At what biaxial strain in the (0001) plane does the minimum optical phonon frequency of BN (R3m) come to 730 cm⁻¹, within 1 cm⁻¹? Calculations with LDA in SIESTA provide the answer. Only a fixed set of settings could be run, namely -1, 0, +1 and +2 %.

My first calculation was made at -1 % and gave 715 cm⁻¹.

At the extreme setting used first, the result came out too low. This left settings on one side only, and the following run, at +1 %, gave 730 cm⁻¹.

This falls within the tolerance, and the search was complete.